Among 10 crystals of space group C2/m, I searched for one with a band gap of 2.40 eV, to within 0.20 eV, calculating candidates one by one with LDA in the unnamed code. Each candidate is listed with its mean atomic mass, known beforehand.

```
candidate,mean atomic mass (u)
PbS,119.6
Ba3Zn2As4,93.6
NbCl5,45.0
Nb2O5,38.0
La3SbO3,83.8
Al2O3,20.4
Ga2O3,37.5
AlCl3,33.3
Ca3V2O8,26.9
Ni3Se4,70.3
```

The choice is guided by earlier results for crystals of space group C2/m, where a higher mean atomic mass has mostly come with a smaller band gap.

The first run, on NbCl5, gives 2.10 eV. The result is too low. Next is Ga2O3, whose mean atomic mass is lower at 37.5 u, and it gives 2.52 eV. I stopped here, since this crystal fits the target of 2.40 eV.